Searching crystals that contain gallium for a wanted band gap

Calculations with LDA in PySCF 2.15.1, one candidate at a time, should find which of 16 crystals that contain gallium has a band gap of 1.16 eV within 0.05 eV. The crystal structures come from an earlier relaxation with r2SCAN. The following table shows the mean atomic mass, known in advance for every candidate.

| candidate | structure | mean atomic mass (u) |
|---|---|---|
| GaN | zinc blende | 41.87 |
| GaInSe3 | P6_3/mmc | 84.29 |
| AgGaS2 | I-42d | 60.43 |
| GaP | wurtzite | 50.35 |
| GaTlS2 | I4/mcm | 84.56 |
| GaTlTe2 | I4/mcm | 132.33 |
| V3Ga | Pm-3n | 55.64 |
| GaB5P6 | P31m | 25.80 |
| TiGaAu | half-Heusler | 104.85 |
| LiGa2Pd | Heusler | 63.20 |
| Ga2BP3 | Cmc2_1 | 40.53 |
| GaB2PN2 | P3m1 | 25.06 |
| LiGa2Pd | Pm-3m | 63.20 |
| GaN | rock salt | 41.87 |
| ZrGaAu | half-Heusler | 119.31 |
| YScGaN3 | P3m1 | 40.93 |

Earlier results for crystals that contain gallium show that those with a higher mean atomic mass mostly have a smaller band gap, and this guides the choice of the next candidate.

The first candidate, GaN (zinc blende), gives 1.68 eV.

The result lies above the target. We therefore turn to GaInSe3, whose mean atomic mass of 84.29 u is higher, and obtain 0.00 eV.

Joining the last two results by a straight line, we expect the target at a mean atomic mass of about 55.00 u. V3Ga, at 55.64 u, lies nearest and gives 0.00 eV.

Too low, so we pick a crystal with a lower mean atomic mass, namely GaP at 50.35 u. It yields 1.19 eV.

With this result, the search has found the crystal it needs.